# Tuning the transverse strain of Ga5In3As4N4 (P3m1) through the strain along [1-100] under uniaxial stress

We want to know the strain along [1-100] under uniaxial stress for which the transverse strain of Ga5In3As4N4 (P3m1) comes to 0.45 % within 0.04 %. Calculations with PBE, carried out in VASP, will tell us. For this task, the runs have been set up at -1.5, -0.75, +0.75 and +1.5 % and at no other settings.

We begin with a run at +1.5 %, which gives -0.44 %. Our current result is too low, and we know that a crystal that is stretched in one direction usually shrinks across it. This tells us which side of the range to search, and the next run, with +0.75 %, gives -0.21 %. A straight line through the last two runs reaches the target at about -1.40 %. The nearest available setting is -1.5 %, and it gives 0.44 %. Since the value now falls within the tolerance, no further runs are needed, and the search finishes after three runs.